The aim here is to find the strain along [100] under uniaxial stress at which Na2Bi2TeS3 (Cm) attains a volume per atom of 26.535 Å³, to within 0.020 Å³. The answer comes from calculations with PBE, run in GPAW. Calculations are available only at the following settings: -0.8, 0, +0.8 and +1.6 %.

Starting at 0 % gives a value of 26.659 Å³. It is well established that stretching a crystal usually gives it more volume. As the current result was too high, the setting −0.8 % was the sensible next choice, and it returned 26.531 Å³. That is close enough to the target of 26.535 Å³, so the search stops after two runs.